Finding the biaxial strain in the (100) plane that gives MnFeNi5Pd (P4/mmm) a chosen density

In this example we want to find the biaxial strain in the (100) plane at which the density of MnFeNi5Pd (P4/mmm) comes to 8.904 g/cm³, within 0.010 g/cm³. We answer this with calculations using MACE-MPA-0 in MACE. Only -1.6, -0.8, 0, +0.8 and +1.6 % are available as settings for the runs, and any answer must be chosen from among them.

Our first calculation, at 0 %, yields 8.838 g/cm³. Because the current value is too low, we need to push it the other way. Here a basic physical fact helps: stretching a crystal usually lowers its density. Following it, we choose -1.6 % and obtain 8.973 g/cm³. Using a straight line through the last two points, we estimate that the target lies at about -0.78 %. The run at -0.8 %, the nearest available setting, yields 8.905 g/cm³. The result lies within the tolerance, which means the search is finished. Reaching 8.904 g/cm³ took three runs.